The biaxial strain in the (0001) plane at which Ba2TiVS6 (P-3m1) reaches a set maximum atomic spin moment

The maximum atomic spin moment of Ba2TiVS6 (P-3m1) depends on the biaxial strain in the (0001) plane. The aim is a value of 0.31 μB, within 0.01 μB. The runs use PBE in VASP 6.6.1. Calculations are available only at -2, -1, 0, +1 and +2 %.

A first calculation at −1 % yields 0.27 μB. The result is too low. A single run cannot show the direction. The next run is at −2 %, and it gives 0.31 μB. The result matches the target of 0.31 μB within the tolerance. No further run is needed.